# Selecting among films that contain strontium by surface energy

Among 11 films that contain strontium, one with a surface energy of 0.57 J/m², to within 0.03 J/m², is sought. Each candidate is calculated in turn with PBEsol in VASP 6.6.1.

Below is the mean nearest-neighbour distance of each candidate, taken from earlier calculations.

```
candidate        crystal structure   film  mean nearest-neighbour distance (Å)
BaSrBi(100)                 I4/mmm  5.1 Å                                3.367
BaSrCuO3(010)                 Imm2  4.0 Å                                2.089
SrCuPbO3(100)                 Imm2  7.0 Å                                2.060
Sr2TiSnO6(100)                I4/m  8.4 Å                                2.039
SrZrO3(100)                   Pnma  8.7 Å                                2.112
SrHfSb2(11-20)                R-3m  4.2 Å                                2.912
SrMn2P2(11-20)               P-3m1  3.8 Å                                2.370
BaSrZr2O6(100)               I-42m  8.7 Å                                2.131
SrAg4Sb2(10-10)               R-3m  6.8 Å                                2.813
Sr2Si(110)                    Pnma  4.3 Å                                3.094
Sr2SO(11-20)                  R-3m  3.9 Å                                2.431
```

Earlier data on films that contain strontium show that the surface energy is mostly lower where the mean nearest-neighbour distance is larger. This holds for films that contain strontium and directs the search. The search starts with BaSrBi(100), which gives 0.35 J/m². With the value too low, the next candidate is Sr2Si(110), with a smaller mean nearest-neighbour distance (3.094 Å). It yields 0.55 J/m². Sr2Si(110) meets the target with 0.55 J/m², after two runs.